The aim was to find the biaxial strain in its plane at which the mean nearest-neighbour distance of ZrHfTe2Se2 (single layer) came to 2.713 Å, within 0.001 Å. The runs used PBEsol in GPAW 26.7.0. Only a fixed set of settings was available for the simulations: -1.5, 0, +1.5 and +3 %.

The initial run was made at 0 % and gave 2.722 Å.

With the current value too high, the search drew on a basic fact: stretching a crystal usually moves its atoms apart. Following it, the next run was made at -1.5 % and gave 2.714 Å. This matched 2.713 Å closely enough, and the search was complete.